# Finding the pressure at which LuYAl2O6 (P4/mmm) reaches a target lattice parameter a

The aim is the pressure at which LuYAl2O6 (P4/mmm) has a lattice parameter a of 3.6592 Å, to within 0.0020 Å. Calculations use PBEsol in GPAW. Only the settings 0, 1.5, 3, 4.5 and 6 GPa are available for calculation, and no values in between can be run.

The search begins at 0 GPa, with a result of 3.6742 Å.

It is known that pressure usually shortens the lattice parameters. Because the current value is too high, the next run used 3 GPa and obtained 3.6579 Å. This is within the tolerance. The search is complete after two runs.